We look for the share of Fe replaced by Al that brings the lattice parameter c of Fe3Ge2 (P-6m2) to 4.9293 Å, allowing a tolerance of 0.0100 Å. The calculations use MACE-MPA-0 in MACE 0.3.16. Since calculations could be done at 0, 5.56, 11.11 and 16.67 % only, the question must be answered among these values.

Starting at 16.67 %, we find 5.0652 Å. The first run used a setting at the end of the available range, and its result was too high. Only settings on one side therefore remain, and the next to try is 5.56 %, which gives 4.9045 Å.

The target lies between the results at 5.56 % and 16.67 %, so the next run is at 11.11 %, between the two. It gives 4.9357 Å. The result is therefore acceptable and no further runs are needed.